Tuning the volume per atom of NiCu2Pt (C2/m) through the pressure

The question was what pressure brings the volume per atom of NiCu2Pt (C2/m) to 12.41 Å³, give or take 0.01 Å³. I searched for the answer with PBE in VASP. The settings available to me are 0, 1.5, 3 and 4.5 GPa, and nothing in between.

At 1.5 GPa, the first result was 12.59 Å³. The value so far was too high. Since pressure lowers the volume per atom, I knew which side to go to, and the next run at 4.5 GPa gave 12.40 Å³. This is close enough to 12.41 Å³, and the search ended with that run. Exactly 12.41 Å³ should be reached near 4.34 GPa, interpolating between the results.